To find the share of Ge replaced by Sn that brings the band gap of GeS2 (I-42d) to 1.965 eV within 0.030 eV, a series of PBEsol calculations was run in the unnamed plane-wave code. Calculations are, however, available only at 0, 25, 50, 75 and 100 %, so the answer must be drawn from these settings alone.

A first calculation at 100 % produces 1.737 eV. At the extreme setting tried first, the value came out too low. This leaves only the settings on one side of it, and of these 75 % is the next to be tried, yielding 1.859 eV.

A linear estimate from the last two points places the target near 53 %, so the next run is at 50 %, the closest setting available. It gives 1.971 eV. The target of 1.965 eV is thereby met to within the tolerance, and the search stops here.